The runs below search for the strain along [0001] under uniaxial stress that gives Li2SnN2 (P-3m1) a birefringence of -0.2940, allowing 0.0010 either way. They were done with PBE in VASP 6.6.1. Before these calculations, all structures were relaxed with a different method, PBEsol. The settings covered by the runs are 0, +0.5, +1 and +1.5 %. No other settings can be checked with this data.

At 0 %, the first calculation gives -0.3001.

The search started at one end of the available settings. That first value is too low, so the remaining candidates all lie on one side, and +0.5 % comes next. Its result is -0.2935.

This meets the target of -0.2940 within the tolerance. The search took two runs in total.